In this exercise we ask at which biaxial strain in the (0001) plane the minimum direct gap of InBSbP (R3m) reaches 0.65 eV, within 0.02 eV. We answer the question with PBEsol calculations in Quantum ESPRESSO. For this task, the runs have been set up at -1.5, 0, +1.5 and +3 % and at no other settings.

The first calculation, at +1.5 %, yields 0.51 eV.

The value lies below the target. Since one run does not show the direction, we try +3 % next, which gives 0.39 eV.

A straight line through the last two runs reaches the target at about -0.3 %. The nearest available setting is 0 %, and it gives 0.65 eV.

The result is within the accepted tolerance, so we can stop.